Screening crystals with the Heusler structure that contain nickel by elastic constant C12

Which of 10 crystals with the Heusler structure that contain nickel has an elastic constant C12 of 135.74 GPa, within 2.00 GPa? The elastic constant C12 is calculated with PET-OMAD-S in UPET, one candidate at a time.

From earlier calculations, the mean nearest-neighbour distance is known for every candidate:

| candidate | mean nearest-neighbour distance (Å) |
|---|---|
| HfGaNi2 | 2.60 |
| ZrInNi2 | 2.70 |
| Al2NiMo | 2.59 |
| MgNi2Sn | 2.64 |
| LuNi2Sn | 2.74 |
| Ni2AgSn | 2.63 |
| TiNi2Sn | 2.61 |
| ScGaNi2 | 2.58 |
| ZrAlNi2 | 2.62 |
| TiGaNi2 | 2.52 |

Earlier results for crystals with the Heusler structure that contain nickel suggest that a larger mean nearest-neighbour distance usually comes with a lower elastic constant C12. The search uses this.

For TiNi2Sn, the first candidate, the elastic constant C12 comes out as 149.28 GPa. Too high. Next comes MgNi2Sn, with a larger mean nearest-neighbour distance of 2.64 Å. Result: 105.66 GPa. A straight line through the last two results puts the target at a mean nearest-neighbour distance of about 2.62 Å. ZrAlNi2 comes nearest among those left, at 2.62 Å, and gives 125.75 GPa. The search for 135.74 GPa ends without a match. Results so far and the search rule point to a mean nearest-neighbour distance between 2.61 Å and 2.62 Å. None of the remaining candidates lies there. Of all three runs, the one for ZrAlNi2 came closest, at 125.75 GPa.